### Finding the pressure that gives Y2O3 (Ia-3) the wanted minimum direct gap

To find out at which pressure the minimum direct gap of Y2O3 (Ia-3) equals 4.583 eV within 0.010 eV, a series of PBE runs was made in FLEUR MaX-R8.1. The crystal structures were relaxed with PBEsol before these calculations. Runs exist for 0, 4, 8 and 12 GPa and for no other settings.

The search begins at 0 GPa, with a result of 4.285 eV. At the end of the range, the first run gave a value that is too low. That leaves settings on one side only. Next is 8 GPa, which gives 4.487 eV. From the last two runs, a linear estimate gives roughly 11.8 GPa. The next run is at 12 GPa, the nearest available, and gives 4.576 eV. This is close enough to the target of 4.583 eV, and the search ends after three runs.